For ScAl2GaN4 (P4mm) I look for the strain along [100] under uniaxial stress that brings the band gap to 0.52 eV, give or take 0.01 eV, using PBEsol in GPAW 26.7.0. Before these calculations I had relaxed all crystal structures with PBE. The settings available to me are -3, -2, -1 and 0 %, and no others.

I start at 0 %, which gives 0.71 eV.

The first run already sat at an end of the available settings and gave a value that is too high. Only one direction is left to try. I took -2 %, which gives 0.59 eV.

From a straight line through the last two runs the target should lie at about -3.2 %. At -3 %, the closest I can use, I get 0.52 eV.

That is within the tolerance, so I stop here after three runs.

The table below gives every run in the order it was made.

| strain (%) | band gap (eV) |
|---|---|
| 0 | 0.71 |
| -2 | 0.59 |
| -3 | 0.52 |